At which thickness of a film with (11-20) faces does the minimum direct gap of LiAlS2 (P3m1) come to 2.44 eV, to within 0.02 eV? This question is addressed through PBEsol+D3 calculations carried out in SIESTA. All calculations start from structures that had previously been relaxed with PBEsol. The available settings are limited to 5.6, 7.5, 9.4 and 11.3 Å, and calculations at intermediate values are not possible.

The initial run was made at 5.6 Å and produced 2.85 eV.

The first run used the setting at one end of the range, and its value came out too high. That leaves only the settings on one side, so 9.4 Å is tried next. It gives 2.52 eV.

The last step went in the right direction but not far enough, so the next run was made further on, at 11.3 Å. It gave 2.44 eV.

The search is therefore complete, having required three runs in total.